Here we search for the pressure that gives AlBN2 (P-3m1) a minimum direct gap of 1.79 eV, with a tolerance of 0.01 eV, by running LDA calculations in GPAW. The structures used here were relaxed beforehand with PBE+D3(BJ), another method. Runs are available at 0, 0.5, 1 and 2 GPa and at no other settings.

A first calculation at 0 GPa yields 2.09 eV. The value from the first run, made at the end of the range, is too high. The remaining settings all lie on one side, so 0.5 GPa comes next. It yields 1.99 eV.

That was a step the right way but too small. Going on to 1 GPa gives 1.94 eV. From a linear estimate through the last two runs we get about 2.50 GPa, so we run at the nearest available setting, 2 GPa. It gives 1.79 eV. This result is close enough to the target, so the search stops after four runs.

For reference, here are all the runs from this section, in the order they were carried out.

```json
[
  {"pressure (GPa)": 0, "minimum direct gap (eV)": 2.09},
  {"pressure (GPa)": 0.5, "minimum direct gap (eV)": 1.99},
  {"pressure (GPa)": 1, "minimum direct gap (eV)": 1.94},
  {"pressure (GPa)": 2, "minimum direct gap (eV)": 1.79}
]
```